We have been determining, by calculation with G0W0@PBE in ABINIT, which pressure gives AlSb (zinc blende) a band gap of 1.657 eV to within 0.009 eV. Before these calculations, the crystal structures had been relaxed with PBEsol. The calculations could only be carried out at 0, 2, 4 and 8 GPa, so the answer has to be read from these settings.

The first run, at 4 GPa, gave 1.613 eV.

As the value fell short of the target and one point could not show the way, we added a run at 2 GPa, which returned 1.662 eV.

The result matches the target of 1.657 eV within the tolerance, and with two runs made the search was finished.

An interpolation between the runs puts the setting for exactly 1.657 eV at roughly 2.20 GPa.